This work finds, by PBE+D3(BJ) calculations with VASP 6.6.1, the strain along [1-100] under uniaxial stress for which the band gap of Se (P3_221) equals 0.448 eV to within 0.006 eV. Within this study, simulations are restricted to -4.5, -3, -1.5 and 0 %.

The first run, at −3 %, gives 0.359 eV.

Below target after one run, the search continues at −4.5 %, with a result of 0.329 eV.

Going back the other way to −1.5 % gives 0.406 eV.

A straight line through the last two runs reaches the target near +0.1 %. The nearest available setting, 0 %, gives 0.449 eV.

Since this matches the target of 0.448 eV within the tolerance, no further runs are needed.